### The elastic constant C44 of crystals of three elements: a targeted search

The aim is to find, among 12 crystals of three elements, a crystal whose elastic constant C44 is 9 GPa to within 2 GPa. Candidates were calculated one after another using PET-OMAD-S in UPET.

Earlier calculations provide the mean nearest-neighbour distance for every candidate, as given in the following table.

| candidate | mean nearest-neighbour distance (Å) |
|---|---|
| TaAgAs2 (R-3m) | 2.6882 |
| RbGeI3 (cubic perovskite) | 3.1460 |
| CuSbS2 (R-3m) | 2.5677 |
| BaCu2Se2 (I4/mmm) | 2.6469 |
| Hf2AgN3 (R-3m) | 2.1169 |
| Ni3Pb2S2 (R-3m) | 2.3361 |
| Ag6RhIr (P-6m2) | 2.7973 |
| Sr5Br8Cl2 (P4/n) | 3.0300 |
| MgPdF6 (R-3) | 1.9266 |
| NaAlGe (half-Heusler) | 2.7324 |
| AlMoN2 (P4/mmm) | 2.0758 |
| GaIn5Bi6 (P-4m2) | 3.1200 |

Earlier results for crystals of three elements show that those with a larger mean nearest-neighbour distance mostly have a lower elastic constant C44. This tendency guides the choice of the next candidate.

1. The search begins with Hf2AgN3, which gives 56 GPa.
2. The next candidate is RbGeI3, selected for its larger mean nearest-neighbour distance of 3.1460 Å, since the previous value was too high. Its result is 8 GPa.

The result falls within the tolerance, so this crystal is the one that was looked for, and the search ends after two runs.